Picking a crystal with a set density from crystals that contain germanium

This brief searches 13 crystals that contain germanium for one whose density is 5.8 g/cm³, to within 0.1 g/cm³. Each candidate is calculated in turn with PBE+U, using Quantum ESPRESSO 7.5.

The known values of the mean atomic mass for all candidates are as follows.

```
candidate,structure,mean atomic mass (u)
Li4Ti2SiGeO10,P-4m2,21
TiGeO4,Cmmm,31
HfGeO4,P2/c,53
HfTiGe2O8,I-4m2,42
SiGeO4,Cmmm,27
Hf2TiGeO8,P2,50
Li2TiGeO5,P4/nmm,24
ZrGeO4,P-4m2,38
ZrGeO4,Cmmm,38
TiGe2O6,C222,32
Ti2GePbO6,I4mm,47
HfGeO4,Cmmm,53
HfTiSiGeO8,I-4m2,38
```

Earlier results for crystals that contain germanium show that those with a higher mean atomic mass mostly have a higher density. This guides the choice of candidates.

For Li4Ti2SiGeO10, the first candidate, the calculated density is 3.3 g/cm³. Since the value is too low, we turn to HfTiGe2O8, with a higher mean atomic mass of 42 u. The result is 6.0 g/cm³. Too high. A lower mean atomic mass should help, so ZrGeO4 (P-4m2) (38 u) comes next and yields 5.7 g/cm³. This is the crystal that was sought, and no further candidates need to be checked.